The task: find the pressure at which MgGeN2 (P3m1) has a mean nearest-neighbour distance of 1.879 Å, within 0.001 Å. We use PET-OMat-S in UPET 0.3.1 for each run. Only a fixed set of settings can be run: 0, 2, 4, 6 and 8 GPa.

We start at 6 GPa. The result is 1.872 Å. With the value too low, we look to what we know: pressure usually brings the atoms closer together. This points to 2 GPa, which gives 1.886 Å. A straight line through the last two runs reaches the target at about 4.0 GPa. The nearest available setting is 4 GPa. It gives 1.879 Å. The search ends here, after three runs, since this result meets the target within the tolerance.